One candidate at a time, the mean nearest-neighbour distance is calculated with PET-MAD-S 1.6 in UPET until one of 15 crystals of two elements gives 2.57 Å within 0.05 Å. Each candidate's mean atomic mass is already available:

| candidate | structure | mean atomic mass (u) |
|---|---|---|
| SbTe3 | R3m | 126 |
| Cr2Tl | I4/mmm | 103 |
| RuSb2 | Pnnm | 115 |
| AlSb | P4/mmm | 74 |
| GeO2 | P4_2/mnm | 35 |
| NaPd2 | P6_3/mmc | 79 |
| AlN | P6_3/mmc | 20 |
| TiO2 | P4_12_12 | 27 |
| SiGe | R-3m | 50 |
| NbAs | rock salt | 84 |
| ZnAg3 | Imm2 | 97 |
| NaBi | P4/mmm | 116 |
| InTe | P6_3/mmc | 121 |
| AgP2 | P2_1/c | 57 |
| SnS2 | Pa-3 | 61 |

Guide for the search: in crystals of two elements, earlier results pair a higher mean atomic mass mostly with a larger mean nearest-neighbour distance. For AgP2, calculated first, the result is 2.29 Å. Since the value is below the target, AlSb follows, with its higher mean atomic mass of 74 u. It gives 2.86 Å. A linear estimate through the last two points gives a mean atomic mass of about 65 u. Candidate SnS2 (61 u) is nearest and gives 2.59 Å. This crystal meets the target within tolerance, found after three runs. End of search.